For HfO2 (P4_2/nmc), the pressure is sought at which the density comes to 11.02 g/cm³ (within 0.02 g/cm³). Calculations with PET-OMAD-S in UPET 0.3.1 were used for this. The available settings are limited to 0, 2.5, 5 and 7.5 GPa.

A first calculation was made at 0 GPa, giving 10.72 g/cm³.

The value so far is too low. Since pressure raises the density, the next run uses 5 GPa, which gives 11.01 g/cm³. The target of 11.02 g/cm³ is thus met within tolerance, and the search stops here.